**Determination of the biaxial strain in the (110) plane at which AlRu (CsCl type) attains a prescribed volume per atom**

The aim is to find the biaxial strain in the (110) plane that brings the volume per atom of AlRu (CsCl type) to 12.988 Å³, within 0.030 Å³. This is done by a sequence of calculations with r2SCAN in the unnamed code. The settings open to calculation are restricted to -1.5, -0.75, 0, +0.75 and +1.5 %.

The search is begun at 0 %, where 13.255 Å³ is obtained. Because the current result is too high and stretching a crystal usually gives it more volume, the search proceeds to -1.5 %. The value found there is 13.001 Å³. The deviation from the target of 12.988 Å³ is within the tolerance, so the search stops here, after two runs in all.